At which biaxial strain in the (001) plane does the density of Ti4CN3 (C2/m) reach 5.04 g/cm³, within 0.01 g/cm³? This is determined here through PET-OMat-S calculations in UPET 0.3.1. Results can be obtained at -1.2, 0, +1.2 and +2.4 %. Intermediate or additional settings are not available.

A first calculation is made at 0 %, with the result 5.22 g/cm³. At this stage the result is too high. It is known that stretching a crystal usually lowers its density. The search therefore moves to +1.2 %, where the value is 5.13 g/cm³.

A linear estimate from the last two results places the target near +2.4 %. At +2.4 %, the closest setting available, the value is 5.04 g/cm³. The target is thereby reached within the tolerance, which ends the search after a total of three runs.